To find the pressure at which the mean nearest-neighbour distance of BaTiO3 (cubic perovskite) comes to 2.1583 Å (within 0.0010 Å), I did a series of rigid-ion Morse calculations with LAMMPS 22 Jul 2025. The setup allows runs at 0, 2, 4 and 6 GPa, but not at any other setting.

Starting at 0 GPa, the calculation gave 2.1671 Å. With the current value too high, and given that pressure usually brings the atoms closer together, the sensible next step was 4 GPa. It produced 2.1503 Å. A straight line through the last two runs reaches the target at about 2.1 GPa. The nearest setting available is 2 GPa, which gave 2.1584 Å. Since that falls inside the tolerance, no further runs were needed. In total it took three runs.